# Which of the crystals of space group R-3m has the band gap we want

The task is to find, among 10 crystals of space group R-3m, one with a band gap of 2.036 eV, give or take 0.100 eV. Candidates are calculated one by one with PBEsol in VASP 6.6.1.

For each candidate, the formation energy has already been calculated. Those values are as follows.

```
candidate    formation energy (eV/atom)
MnFe2Ni12Pd                     -0.0436
Zr3NbO8                         -3.2444
Zr2Hf2TiO10                     -3.4288
AlGaAu2O4                       -1.6061
Hf5GeN8                         -1.4138
Zr2FeNi3                        -0.3758
MgCoO2                          -1.7188
BaGeF6                          -3.1291
Mg4Al3In                         0.0177
YAuO2                           -2.3046
```

Among crystals of space group R-3m, a higher formation energy has usually gone together with a smaller band gap. That pattern steers the search.

We start with MnFe2Ni12Pd, which gives 0.000 eV. The last result is too low. Going to a lower formation energy means AlGaAu2O4, with -1.6061 eV/atom, and its result is 0.182 eV. The result falls short, pointing to a crystal with a lower formation energy. We take Zr3NbO8, at -3.2444 eV/atom, and obtain 0.000 eV. The result for Zr3NbO8 moved away from the target, against the rule of thumb, so the formation energy is not all that counts. The search goes on. Since the value is below the target, a crystal with a lower formation energy comes next. Zr2Hf2TiO10, whose formation energy is -3.4288 eV/atom, yields 2.024 eV. With that result, the search has found its crystal, after four runs.